I searched 14 crystals of space group R3m for a minimum direct gap of 0.439 eV within 0.060 eV. The minimum direct gap of each candidate was computed individually with LDA in SIESTA 5.4.2. The crystal structures were relaxed beforehand with a different method, PBE+D3(BJ). The following table gives the known mean atomic mass for every candidate.

| candidate | mean atomic mass (u) |
|---|---|
| LiInPCl | 47.05 |
| Bi4Te3S3 | 131.49 |
| InBi3Se3S3 | 107.49 |
| Y4Te3S3 | 83.46 |
| ScInTeSe2 | 89.06 |
| LiYPCl | 40.57 |
| LiInPBr | 58.16 |
| ZrHfI2N2 | 91.92 |
| LiInPI | 69.91 |
| ScSbTeSe2 | 90.45 |
| MoTeSe | 100.84 |
| Bi3SbTe6 | 151.43 |
| GaS | 50.89 |
| ScBi2SbTe6 | 135.03 |

Earlier results for crystals of space group R3m show that those with a higher mean atomic mass mostly have a smaller minimum direct gap, and I used this to guide the choice.

A first calculation for ScInTeSe2 gave 1.225 eV. This is too high, so I turned to a crystal with a higher mean atomic mass: ScBi2SbTe6, whose mean atomic mass is 135.03 u. It gave 0.475 eV. With this result inside the tolerance, this crystal is the one sought, found after two runs.